# Selection of a crystal with a target effective hole mass from crystals of three elements

To find which of 11 crystals of three elements has an effective hole mass of 0.120 mₑ within 0.030 mₑ, calculations with optB88-vdW in VASP 6.6.1 were carried out candidate by candidate. The structures used had been relaxed beforehand with PBE+D3(BJ).

Earlier calculations have provided the minimum direct gap for each candidate. These values are given below.

```
candidate	structure	minimum direct gap (eV)
Ga7InSe8	P3m1	0.52
Zr2SeS3	P3m1	1.02
MgB2I8	P-3m1	0.90
GaInSe2	P6_3mc	0.32
Sn3SeS5	P3m1	1.12
Mo4SeS7	P3m1	1.26
Al8Se5S3	Pm	1.28
Ga8TeSe7	P3m1	0.45
AlInS3	Cm	1.85
ZrHfI8	P2	1.85
MoSeS	P6_3mc	1.59
```

Earlier results for crystals of three elements show that those with a larger minimum direct gap mostly have a larger effective hole mass. This relation was used to guide the choice of candidates.

First, Ga7InSe8 was calculated, yielding an effective hole mass of 0.159 mₑ. As the value exceeded the target, Ga8TeSe7, whose minimum direct gap is smaller at 0.45 eV, was calculated next and gave 0.277 mₑ. For Ga8TeSe7, the value departed from the target, showing that the minimum direct gap is not all that matters. The search went on. As the value exceeded the target, GaInSe2, whose minimum direct gap is smaller at 0.32 eV, was calculated next and gave 0.113 mₑ. The search was accordingly concluded, this crystal being the one that was looked for.